## Selecting among sheets that contain tellurium by ionisation energy

We seek, among 13 sheets that contain tellurium, a crystal whose ionisation energy is 4.954 eV, to within 0.040 eV. Candidates are calculated one after another with LDA in PySCF. The crystal structures had been relaxed beforehand with a different method, rev-vdW-DF2.

The band gap of each candidate has been calculated before. The table that follows reports these results.

```
candidate                       form  band gap (eV)
MoTe2        turned 180°, Te over Te            1.1
Ge2TeSe                 single layer            0.6
GaTe                    single layer            1.4
SnSb2Te4        parallel, Te over Sb            0.4
Sn4TeSe2S                   2 layers            0.4
PbBi2Te4        parallel, Te over Bi            0.7
GeSnTe2                 single layer            0.7
GeSnBi4Te8              single layer            0.7
WTe2                        2 layers            1.0
GeSnSb4Te8              single layer            0.5
Ge2Bi3SbTe8             single layer            0.9
PbSb2Te4                single layer            0.7
Sb4Te3Se3               single layer            0.5
```

For sheets that contain tellurium, previous results link the two properties. A larger band gap usually comes with a higher ionisation energy. This guides the choice.

We begin with Sb4Te3Se3, which gives 5.069 eV. The result exceeds the target. We therefore turn to SnSb2Te4, whose band gap of 0.4 eV is smaller. Its value is 4.978 eV. This lies within the tolerance. This crystal is the one that was sought.